A mean nearest-neighbour distance of 2.1154 Å, within 0.0010 Å, is targeted for TaNbC2 (P-6) by varying the biaxial strain in the (10-10) plane. All runs were made in UPET with PET-OMAD-S. The available settings are limited to -3, -2, -1 and 0 %.

At -3 %, a value of 2.1099 Å is obtained. The value so far is too low. Since stretching a crystal usually moves its atoms apart, the next run uses -1 %, which gives 2.1230 Å. A linear estimate from the last two runs puts the target at about -2.2 %. The closest setting available, -2 %, was used and gives 2.1158 Å. The target of 2.1154 Å is thus met within tolerance, and the search stops here.